**The in-plane stress of Si2P2O (Cmc2_1) as a function of biaxial strain in the (001) plane**

At which biaxial strain in the (001) plane does the in-plane stress of Si2P2O (Cmc2_1) reach 1.25 GPa, within 0.20 GPa? We answered this with calculations using PBE in GPAW. Calculations are available only at -2, -1, +1 and +2 %, so the answer is limited to these settings.

The search began at +2 %, where the value is 2.26 GPa. It is known that more stretching needs more tensile stress. As the value so far is too high, the search turned to +1 %, where the result was 1.17 GPa.

This lies within the tolerance around the target of 1.25 GPa, so the search ends after two runs. By interpolation between the runs, 1.25 GPa itself corresponds to about +1.07 %.